Among 14 crystals that contain magnesium, we search for one with a minimum direct gap of 1.351 eV within 0.100 eV, calculating each candidate separately with G0W0@PBE in VASP. All geometries come from an earlier relaxation with PBE. The candidates, with their known mean atomic mass, are:

| candidate | structure | mean atomic mass (u) |
|---|---|---|
| MgTe | rock salt | 76 |
| Mg2PCl | P3m1 | 29 |
| Mg2PI | P3m1 | 52 |
| MgHgS2 | P3m1 | 72 |
| Mg4ZrN4 | P-43m | 27 |
| Mg2SeS | P3m1 | 40 |
| MgO | wurtzite | 20 |
| MgCdSeS | Pmm2 | 62 |
| BaMgC2O6 | R-3m | 28 |
| Mg3TeSeS | P3m1 | 52 |
| Mg2PBr | P3m1 | 40 |
| Mg4Se3S | Pm-3m | 46 |
| MgZnO2 | C2/m | 30 |
| MgScGaO4 | R3m | 29 |

To guide the choice, we use a trend from earlier results for crystals that contain magnesium: those with a higher mean atomic mass mostly have a smaller minimum direct gap. The first candidate is MgScGaO4, whose minimum direct gap comes out as 4.841 eV. Too high, then. Next is MgHgS2, whose mean atomic mass of 72 u is higher, and it yields 1.405 eV. Here we have found the crystal in question, and no further run is needed.